Tuning the minimum direct gap of CsAu (CsCl type) through the strain along [111] under uniaxial stress

To find the strain along [111] under uniaxial stress that gives CsAu (CsCl type) a minimum direct gap of 1.51 eV (within 0.01 eV), I ran Quantum ESPRESSO with r2SCAN at several settings. All crystal structures come from an earlier relaxation with LDA. Keep in mind that the settings are limited to -2.25, -1.5, -0.75 and 0 %.

The first run, at 0 %, gave 1.53 eV. My first run was at an end of the range. The value came out too high. That leaves settings on one side only, so I moved to -0.75 %. It gives 1.50 eV. This lies within the tolerance of the target. The search took two runs.